# Finding the biaxial strain in the (001) plane that gives InWO4 (Cmmm) a target maximum zone-centre phonon frequency without LO shift

The aim is to find the biaxial strain in the (001) plane at which InWO4 (Cmmm) has a maximum zone-centre phonon frequency without LO shift of 786.25 cm⁻¹ (tolerance 4.00 cm⁻¹). Calculations were run with PBEsol in the unnamed code. The available settings are limited to 0, +1, +2 and +3 %.

At +2 %, the starting point, the result is 737.90 cm⁻¹. The result is under the target, but one run alone gives no direction. At +3 %, the value is 710.35 cm⁻¹. On a straight-line estimate the target falls at about +0.2 %, so the next run is at the nearest setting, 0 %. It gives 785.84 cm⁻¹. At 0 %, with 785.84 cm⁻¹, the target of 786.25 cm⁻¹ is met. The search took three runs.